Finding among crystals that contain antimony a crystal with a target minimum direct gap

The target was a minimum direct gap of 0.61 eV, with a tolerance of 0.10 eV, and the candidates were 15 crystals that contain antimony. Each run used HSE06 in VASP 6.6.1 and covered a single candidate. We took the crystal structures as previously relaxed with r2SCAN.

The known mean atomic mass of each candidate is given below.

| candidate | structure | mean atomic mass (u) |
|---|---|---|
| ScSbO4 | Cmmm | 38 |
| AlGa4InSb6 | Cm | 96 |
| Zn2Sn2SbAsP2 | P1 | 78 |
| NaSbO3 | R-3 | 39 |
| Os2Sb2O7 | Fd-3m | 67 |
| Na6SbPTe8 | Amm2 | 82 |
| GaHgSbTe | R3m | 130 |
| Cu2AgSbS4 | I-42m | 61 |
| Al4SbAs3 | Amm2 | 57 |
| AlGa2Sb3 | P3m1 | 89 |
| AlInSbAs | P3m1 | 85 |
| Al3GaSbAs3 | R3m | 62 |
| Al3SbP2 | P3m1 | 44 |
| Ga7Sb2As4P | R3m | 76 |
| NaLi2LaSb2 | P-3m1 | 70 |

The choice was guided by earlier results for crystals that contain antimony: among them, a higher mean atomic mass mostly came with a smaller minimum direct gap.

1. A first run was made for Cu2AgSbS4, giving 0.74 eV.
2. Being too high, the result led to the choice of Al3GaSbAs3, a crystal with a higher mean atomic mass of 62 u, which yielded 1.03 eV.
3. For Al3GaSbAs3, the result went the wrong way despite the rule of thumb. Clearly mean atomic mass was not all that mattered, and the search continued. Being too high, the result led to the choice of NaLi2LaSb2, a crystal with a higher mean atomic mass of 70 u, which yielded 1.37 eV.
4. Against expectation, NaLi2LaSb2 took the result further from the target. This showed that more than mean atomic mass was involved, and the search continued. Since the last result was too high, a candidate with a higher mean atomic mass was taken. For AlInSbAs (85 u), 0.65 eV was obtained.

With the value inside the tolerance around the target of 0.61 eV, this crystal was the answer, found after four runs.